How I picked one of the films with (11-20) faces for its electron affinity

I searched 15 films with (11-20) faces for an electron affinity of 2.957 eV, with a tolerance of 0.100 eV, calculating one candidate at a time with HISS in the unnamed plane-wave code. For the structures I used HSE06 relaxations done in advance, with a different method from the one used here.

From earlier calculations I already had the band gap of each candidate:

```
candidate,crystal structure,film,band gap (eV)
CuScO2(11-20),R-3m,4.8 Å,3.8
Mg2CdHgTe4(11-20),P3m1,11.4 Å,2.4
InHgPSe(11-20),R3m,12.6 Å,1.7
La2MgHfO6(11-20),R-3,8.6 Å,5.6
SrTa2O6(11-20),P-31m,5.3 Å,6.7
Y2ZnNiO6(11-20),R-3,10.9 Å,2.6
La2MgMnO6(11-20),R-3,8.2 Å,3.7
Pb5Te3Se2(11-20),R-3m,8.9 Å,1.6
In4AsP3(11-20),P3m1,6.3 Å,2.0
ZnInAsSe(11-20),R3m,16.7 Å,1.8
MgZn2P2(11-20),P-3m1,3.9 Å,2.5
In2O3(11-20),R-3c,11.0 Å,2.9
ZnTe(11-20),P6_422,5.0 Å,2.1
ZnSe(11-20),R3m,4.0 Å,3.9
Zn2Cd2SeS3(11-20),R3m,4.0 Å,3.7
```

Earlier results for films with (11-20) faces suggest that the electron affinity is mostly smaller when the band gap is larger. That guided my choice.

1. First I calculated La2MgMnO6(11-20) and got 3.805 eV.
2. With the value too high, the next candidate is La2MgHfO6(11-20), with a larger band gap (5.6 eV). It yields 1.530 eV.
3. Linearly, the last two results point to a band gap of about 4.4 eV. The nearest remaining crystal is ZnSe(11-20) with 3.9 eV. It comes out at 2.907 eV.

So this is the crystal I was looking for.